For HfTi2Si3 (Cmmm), we are looking for the pressure that gives a density of 6.879 g/cm³ within 0.030 g/cm³. Each run is a PET-OMat-S calculation in UPET. For now, the set of settings we can run is limited to 0, 4, 8 and 12 GPa.

The first run, at 0 GPa, gives 6.289 g/cm³. Our current value is too low, and pressure raises the density. That tells us which side to search, so the next setting was 4 GPa, giving 6.503 g/cm³. Drawing a straight line through the last two results puts the target near 11.0 GPa. We ran the closest available setting, 12 GPa, and got 6.869 g/cm³. That is within the tolerance, so the search ends here after three runs.

The table below lists every run described above, in the order in which it was done.

| pressure (GPa) | density (g/cm³) |
|---|---|
| 0 | 6.289 |
| 4 | 6.503 |
| 12 | 6.869 |